Using VASP with r2SCAN, the minimum direct gap is calculated for candidates from 11 crystals that contain arsenic, one at a time, until one reaches 1.96 eV within 0.10 eV.

The candidates, with their previously known mean atomic masses, are these:

```
candidate           mean atomic mass (u)
BaCdAsF (P4/nmm)                      86
Al4AsP3 (P-4m2)                       34
Al4Ga2AsP5 (Cm)                       40
Al2InAsP2 (Imm2)                      51
FeAs2 (Pnnm)                          69
AlSbAs2 (Pmn2_1)                      75
NaAsF4 (R-3m)                         29
AlHgAsSe (R3m)                        95
KAs4ClO6 (P6/mmm)                     39
Al3Ga3As2P4 (Pmm2)                    47
Al5InAs5P (Cm)                        55
```

For crystals that contain arsenic, previous results indicate that the minimum direct gap is mostly smaller where the mean atomic mass is higher, and the search makes use of this.

Starting with NaAsF4 gives a minimum direct gap of 4.29 eV.

Since the result is above the target, AlSbAs2 is chosen next for its higher mean atomic mass of 75 u. Its result is 1.23 eV.

Drawing a straight line through the two latest results gives a mean atomic mass of about 64 u. FeAs2, with 69 u, is the nearest of those remaining and gives 0.67 eV.

FeAs2 does not follow the expected trend: its result is further from the target. The mean atomic mass alone is therefore not a reliable guide, and the search carries on. With the value below the target, a candidate with a lower mean atomic mass is needed, and Al3Ga3As2P4 (47 u) gives 1.83 eV.

A straight line through the two most recent results gives an estimated mean atomic mass of 45 u for the target. Al4Ga2AsP5, whose mean atomic mass of 40 u is the nearest available, gives 1.98 eV.

This meets the target of 1.96 eV to within tolerance, and the search among the crystals ends.